**Search over the pressure for a desired volume per atom of HfRh3 (Cu3Au type)**

The target is a volume per atom of 14.90 Å³ for HfRh3 (Cu3Au type), to within 0.05 Å³. Runs with PET-MAD-S 1.6 in UPET 0.3.1 at different values of the pressure are used to locate it. The available settings for this search are 0, 4, 8 and 12 GPa, so the answer has to be taken from these alone.

The first run, at 0 GPa, gives 15.01 Å³. Because pressure lowers the volume per atom, a result that is too high tells us which side of the range to try next. We therefore choose 8 GPa and obtain 14.50 Å³.

Since the results at 0 GPa and 8 GPa bracket the target, we try 4 GPa, which lies in between, and obtain 14.74 Å³. The search ends without a setting inside the tolerance. The target of 14.90 Å³ falls between the results for 0 GPa and 4 GPa, which are adjacent among the available settings, yet both miss it. 0 GPa comes closest, with 15.01 Å³. Interpolating linearly between the two gives an estimate of about 1.6 GPa.